**Selecting a crystal from crystals that contain caesium by its effective electron mass**

The effective electron mass of 11 crystals that contain caesium is to be calculated with revPBE in GPAW 26.7.0, one candidate at a time, until one meets 0.532 mₑ within 0.010 mₑ. The calculations start from structures that had already been relaxed with PBE.

Earlier calculations provide the band gap for every candidate, as summarised below.

```
candidate     structure  band gap (eV)
CsLiSO             P3m1            1.1
Cs2TeSe2         Cmc2_1            0.8
Cs2Se3           Cmc2_1            0.8
Cs2Te3           Cmc2_1            0.6
Cs2TlBiBr6        Fm-3m            1.8
CsTlPb2Br6       Pmn2_1            2.9
Cs2SnI4Br2       I4/mmm            0.5
Cs3TlPb4Br12         Pm            2.9
Cs4TeSe5             Cm            0.8
CsTl3Pb4Br12         Pm            2.8
Cs4Te5Se             Cm            0.5
```

The choice of candidates was guided by earlier results for crystals that contain caesium, in which a larger band gap mostly came with a larger effective electron mass.

We begin with Cs2Te3, which gives 0.483 mₑ.

The value falls short of the target, so the next candidate has a larger band gap. This is CsLiSO, with 1.1 eV, and it gives 0.681 mₑ.

To bring the result down, we choose a crystal with a smaller band gap, Cs2TeSe2 at 0.8 eV, which gives 0.526 mₑ.

The search thus ends with this crystal as the one that was sought.